Our question concerns MgNiSb (half-Heusler): for which share of Ni replaced by Ag is its mean nearest-neighbour distance equal to 2.6126 Å, within a tolerance of 0.0090 Å? We answer it by calculation, using GPAW with LDA. The available settings are limited to 0, 25, 50, 75 and 100 %, and the answer must be sought among these.

A first calculation is made at 100 %. The result is 2.7686 Å. Since the first run sat at the edge of the available settings and its value was too high, the remaining settings all lie on one side. Of these, 50 % is tried next and gives 2.6155 Å. The value agrees with the target of 2.6126 Å within the tolerance, which concludes the search after two runs.